Target mean nearest-neighbour distance among crystals of space group P4/mmm

The aim was to find which of 15 crystals of space group P4/mmm had a mean nearest-neighbour distance of 2.588 Å, within 0.020 Å. The mean nearest-neighbour distance was calculated for one candidate at a time with r2SCAN in the unnamed plane-wave code.

The candidates, with their mean atomic mass as already known:

| candidate | mean atomic mass (u) |
|---|---|
| Ca6SiGeO2 | 37.3 |
| TaRhRu2 | 121.5 |
| FeNi | 57.3 |
| Hf2SiC | 99.3 |
| WMoGe4 | 95.1 |
| LuAl2BiO6 | 53.4 |
| MgPt2W | 149.6 |
| Ba2SnPbO6 | 69.7 |
| Zn2CuAg | 75.5 |
| ZrTiC2 | 40.8 |
| InNiAu2 | 141.9 |
| Mg2HfNbO6 | 41.6 |
| Zn2CuPd | 75.2 |
| AlCu2Mo | 62.5 |
| BaSrO2 | 64.2 |

Earlier results for crystals of space group P4/mmm showed that those with a higher mean atomic mass mostly had a larger mean nearest-neighbour distance. This guided the choice of candidates.

For WMoGe4, the first candidate, the mean nearest-neighbour distance came out as 2.667 Å. The result was too high. Next came Zn2CuAg, with a lower mean atomic mass of 75.5 u, which gave 2.580 Å. This was the crystal that was sought, and the search stopped after two runs.